Share of In replaced by Al required for a given lattice parameter c of In2AsP (Cm)

For In2AsP (Cm), the share of In replaced by Al is varied until the calculated lattice parameter c equals 6.95 Å within 0.03 Å. All runs use PET-OMAD-S+D3(BJ) in UPET. Calculations are available only at the following settings: 0, 25, 62.5, 75 and 100 %.

The search begins at 100 %, which gives 6.76 Å. The first run used the setting at one end of the available range, and its result was too low. Only settings on one side therefore remain, and the next run uses 75 %. It gives 6.87 Å. A linear estimate from the last two runs places the target near 57 %. The run is therefore made at 62.5 %, the closest available setting, and gives 6.94 Å. The result is close enough to the target, and the search stops after three runs.